Target for GaIn3Se4 (single layer): a minimum direct gap of 2.4 eV, within 0.1 eV. I vary the biaxial strain in its plane and calculate each setting with GLLB-SC in GPAW. The structures were relaxed beforehand with PBEsol, not with the method used here. My calculations are restricted to 0, +1, +2 and +4 %, so the answer has to come from those runs.

Starting point: 0 %, giving 2.9 eV. My first run was at one end of the range of settings, and its value came out too high. That leaves only settings on one side, so I ran +1 % next. It gives 2.7 eV. A straight line through the last two runs reaches the target at about +2.5 %. The nearest available setting is +2 %, which gives 2.4 eV. That is inside the tolerance, and I need no further runs.